The target was a mean nearest-neighbour distance of 3.005 Å for LaP (rock salt), within 0.003 Å, reached by varying the share of P replaced by As. The calculations used PBEsol in VASP. Runs were possible only at 0, 25, 50, 75 and 100 %.

Run 1 was made at 50 % and gave 3.022 Å. Too high, but one point did not fix the direction. A second run at 25 % gave 3.005 Å. That met the target of 3.005 Å within the tolerance, which closed the search.